Screening crystals of space group P4/mmm by effective electron mass

The target was an effective electron mass of 0.09 mₑ, within 0.02 mₑ, among 13 crystals of space group P4/mmm. Calculations used PBE in FLEUR, one candidate at a time. The crystal structures had been relaxed with r2SCAN before these calculations.

The band gap of each candidate was known from earlier calculations and is listed below.

```
candidate,band gap (eV)
RbNaH2,2.05
BaSrTi2O6,1.84
ScInN2,0.52
HfAl2PbO6,2.20
CsPbICl2,1.57
NaLaZr2O6,3.20
CsSnI2Cl,0.35
YScAl2N4,0.44
RbLiH2,1.91
RbKH2,2.84
HfSnSO2,0.73
CsRbH2,2.15
ScAl2GaN4,0.81
```

Earlier results for crystals of space group P4/mmm showed that those with a larger band gap mostly had a larger effective electron mass. This trend guided the choice of candidates. For YScAl2N4, the first candidate, the result was 0.30 mₑ. Since the value exceeded the target, CsSnI2Cl was chosen for its smaller band gap of 0.35 eV. Its result was 0.08 mₑ. The match was found here, after two runs.